Question: which of 14 crystals of space group P4mm reaches a volume per atom of 16.9 Å³, within 0.3 Å³? I compute candidates one by one using PBE+U in VASP.

Known values of the mean atomic mass for the candidates:

\begin{tabular}{lr}
\hline
candidate & mean atomic mass (u) \\
\hline
CaTiO3 & 27.2 \\
La3YMn2O8 & 53.1 \\
TlFeSn2O6 & 59.4 \\
NaV2SbO6 & 34.3 \\
Gd2Ga7Fe & 85.8 \\
Sr2LuV3O8 & 45.1 \\
Na2MnCuF6 & 27.8 \\
Gd2Cu4SiGe3 & 81.5 \\
K2MnCuF6 & 31.1 \\
HfVPb2O6 & 74.0 \\
SrEu3Br4F4 & 78.3 \\
NaMn2SbO6 & 35.1 \\
EuScNi4B4 & 47.5 \\
Ca3NdMn2O8 & 35.9 \\
\hline
\end{tabular}

Among crystals of space group P4mm, a higher mean atomic mass has mostly gone with a larger volume per atom in earlier results. This guides which candidate I try next.

Starting with TlFeSn2O6, I obtain 14.9 Å³. That is too low, so I turn to a crystal with a higher mean atomic mass: HfVPb2O6, at 74.0 u. It gives 13.9 Å³. Against the rule of thumb, HfVPb2O6 moved the value away from the target. The mean atomic mass does not decide everything. Since the value falls short, I move to a higher mean atomic mass and choose Gd2Cu4SiGe3 (81.5 u). The result is 17.1 Å³. The result is close enough to 16.9 Å³. I take this crystal as the answer.